For Au (fcc) we ask which pressure gives a lattice parameter a of 4.1117 Å within 0.0020 Å. The answer comes from a series of PBE calculations carried out in CP2K. Keep in mind that runs are possible only at 0, 1.5, 3, 4.5 and 6 GPa.

The first run, at 0 GPa, gives 4.1489 Å. The value so far is too high. Since pressure usually shortens the lattice parameters, the next run uses 3 GPa, which gives 4.1227 Å. Fitting a straight line through the last two results gives about 4.3 GPa. The next run is at 4.5 GPa, as close as we can get, and it gives 4.1106 Å. Since this lies within the tolerance, we stop here.